The task is to find, among 14 crystals of space group P6_3/mmc, one with a band gap of 5.796 eV, give or take 0.200 eV. Each candidate is calculated in turn with G0W0@PBE in VASP 6.6.1. A separate method, r2SCAN, was used to relax the structures first. Before any calculation, the mean atomic mass of every candidate is at hand:

\begin{tabular}{lr}
\hline
candidate & mean atomic mass (u) \\
\hline
YAlO3 & 33 \\
PbTe & 167 \\
K3Sb & 60 \\
ScTlS2 & 78 \\
Na3Sb & 48 \\
AlInO3 & 38 \\
LiS & 20 \\
Li3Sb & 36 \\
C & 12 \\
NaS & 28 \\
ScGaO3 & 33 \\
LiNbO2 & 33 \\
Li3P & 13 \\
SnTe & 123 \\
\hline
\end{tabular}

In earlier results for crystals of space group P6_3/mmc, those with a higher mean atomic mass mostly had a smaller band gap. This rule shapes which candidate comes next.

1. The search opens with NaS. Its band gap is 2.923 eV.
2. The result falls short. We turn to a crystal with a lower mean atomic mass: C, at 12 u. Its result is 5.856 eV.

That makes this crystal the answer. It took two runs to find it.